The objective is a mean nearest-neighbour distance of 1.5373 Å for C (diamond), to within 0.0007 Å, by adjusting the strain along [110] under uniaxial stress. Each run is an r2SCAN calculation in the unnamed code. Only the following settings can be evaluated: -1.5, -1, -0.5 and 0 %.

At 0 %, the initial run gives 1.5416 Å. The value so far is too high. Since stretching a crystal usually moves its atoms apart, the next run uses -0.5 %, which gives 1.5370 Å. The search ends at -0.5 %, where the value is 1.5370 Å, within the tolerance of the target.